## Determination of the pressure at which TlPbI3 (cubic perovskite) attains a given minimum direct gap

For TlPbI3 (cubic perovskite), the minimum direct gap depends on the pressure. The aim is to find the setting that gives 0.995 eV within a tolerance of 0.050 eV, and HSE06 calculations in VASP 6.6.1 are used for this. The geometries were taken from an earlier relaxation carried out with PBE. It is assumed that runs are possible at 0, 2, 4 and 6 GPa and at no other settings.

A first run is made at 0 GPa, and a value of 2.003 eV is obtained. The first run is made at an extreme setting and yields a value that is too high. The remaining settings all lie on one side of it, so 4 GPa is chosen next. The result is 1.307 eV. From a linear estimate based on the last two results, the target should be reached near 5.8 GPa. The run is therefore made at 6 GPa, the closest setting available, and 1.029 eV is obtained. This value is accepted, as it lies within the tolerance of the target.